We search 11 crystals that contain germanium for one with a maximum zone-centre phonon frequency without LO shift of 152.5 cm⁻¹ to within 30.0 cm⁻¹, computing each candidate in turn with MACE-MPA-0+D3(BJ) in MACE 0.3.16. Below, each candidate is given with its mean nearest-neighbour distance from prior calculations.

| candidate | mean nearest-neighbour distance (Å) |
|---|---|
| KGaGeO4 (P6_3) | 1.942 |
| GeSn3O8 (Cmmm) | 1.982 |
| NaGeNO (Pca2_1) | 1.902 |
| Ti2GeO6 (C222) | 1.776 |
| MgGeO3 (R32) | 1.941 |
| GeSnBi4Te8 (Cm) | 3.030 |
| GePbP2 (R3m) | 2.417 |
| Ca2SiGeN4 (I-4) | 1.937 |
| Zr3GeO8 (P-4m2) | 2.023 |
| SiGeSn2O8 (R3m) | 1.717 |
| GePbAs2 (Cm) | 2.604 |

Guided by earlier results for crystals that contain germanium, in which the maximum zone-centre phonon frequency without LO shift is mostly lower where the mean nearest-neighbour distance is larger, the search proceeds accordingly.

1. We start with GePbP2, which gives 386.0 cm⁻¹.
2. Too high: the next candidate needs a larger mean nearest-neighbour distance. GePbAs2, at 2.604 Å, yields 244.4 cm⁻¹.
3. This is too high, so a crystal with a larger mean nearest-neighbour distance follows: GeSnBi4Te8, with 3.030 Å. It gives 170.8 cm⁻¹.

The search concludes with this crystal, which matches the target.